The pressure is to be found at which BAs (zinc blende) has an elastic constant C12 of 115.0 GPa, within 2.0 GPa. Calculations are done with PBEsol in VASP. Runs are restricted to the settings 0, 3, 6, 9 and 12 GPa.

A first run at 0 GPa gives 72.9 GPa.
The result from the first run, made at one end of the settings, is too low. The search is thus confined to one side, and 3 GPa follows. The value obtained is 83.9 GPa.
A straight line through the last two runs reaches the target at about 11.5 GPa. The nearest available setting, 12 GPa, gives 116.0 GPa.
The target of 115.0 GPa is met within the tolerance. The search is complete after three runs.